For LaAlO3 (R-3c), I'm looking for the biaxial strain in the (0001) plane that gives a density of 6.50 g/cm³ ± 0.02 g/cm³, using r2SCAN in the unnamed code. The settings we could run are -4.5, -3, -1.5 and 0 %. Nothing in between was computed.

Starting at −3 % gives 6.83 g/cm³.
Stretching a crystal usually lowers its density. Given that the value is too high, −1.5 % is the sensible next setting, and it gives 6.67 g/cm³.
Drawing a straight line through the last two results puts the target near +0.1 %. I ran the nearest setting, 0 %, and got 6.51 g/cm³.
Close enough to the target of 6.50 g/cm³. Done after three runs.